At which pressure does AlAgO2 (P6_3/mmc) have a c-axis lattice thermal conductivity at 300 K of 41.24 W/(m K), within 0.60 W/(m K)? The calculations below, done with PBEsol in VASP, answer this. Settings other than 0, 2, 4 and 8 GPa cannot be run.

Run one, at 0 GPa: 35.78 W/(m K). With the first run at the limit of the range giving a value that was too low, every remaining setting lies on one side of it. Next in line was 4 GPa, which gave 41.61 W/(m K). This lies within the tolerance of the target, which ends the search. Between the runs, interpolation gives 41.24 W/(m K) at about 3.75 GPa.